Searching crystals of 5 elements for a target band gap

Among 9 crystals of 5 elements, the aim is to find one with a band gap of 4.66 eV, within 0.10 eV, by calculating the band gap with PBE+D3(BJ) in SIESTA 5.4.2 for one candidate after another.

Each candidate's mean atomic mass is known beforehand and appears in the table below.

| candidate | structure | mean atomic mass (u) |
|---|---|---|
| Al3Ga2InSe4S2 | Cm | 60 |
| Al2GaInSb2As2 | Pmm2 | 79 |
| Mg2Zn3SnSe3S3 | P31m | 58 |
| Zn6AlGa2BN8 | P1 | 38 |
| NaH4C3N3O4 | P-1 | 11 |
| MgZn3Sn2Se3S3 | P31m | 66 |
| Zn2Cd2GeSnO8 | Pmm2 | 48 |
| MgZnSiGeO6 | R3 | 29 |
| AlGaIn2Sb2As2 | Pmm2 | 90 |

The choice is guided by earlier results for crystals of 5 elements: in these, a higher mean atomic mass mostly comes with a smaller band gap.

For Al3Ga2InSe4S2, the first candidate, the result is 1.25 eV. The value falls short, so the choice falls on a lower mean atomic mass: NaH4C3N3O4 (11 u) yields 4.61 eV. The crystal thus meets the target within the tolerance, and the search ended.